Tuning the mean nearest-neighbour distance of Si (diamond) through the strain along [111] under uniaxial stress

To see where the mean nearest-neighbour distance of Si (diamond) comes to 2.3352 Å within 0.0007 Å, I varied the strain along [111] under uniaxial stress and calculated each case with LDA in CP2K. Any run I do has to be at one of -0.8, 0, +0.8 and +1.6 %, as no other settings are possible.

The first calculation was at 0 %. It came out at 2.3337 Å. The last result was too low, and since stretching a crystal usually moves its atoms apart, +0.8 % was the sensible next setting. That run gave 2.3354 Å. That falls within the tolerance, so I did not need further runs. It took two runs in all.